Adjusting pressure to reach a target lattice parameter a for SiSn (I-4m2)

This section describes a search for the pressure at which the calculated lattice parameter a of SiSn (I-4m2) equals 5.307 Å within 0.007 Å. All runs used PET-OMat-S as implemented in UPET. Runs are available at 0, 1.5, 3 and 6 GPa and at no other settings.

Starting at 6 GPa, we obtain 5.245 Å. Because pressure usually shortens the lattice parameters, a result that is too low points towards 3 GPa. The calculation at that setting gives 5.312 Å. This meets the target within the tolerance, and the search is therefore complete.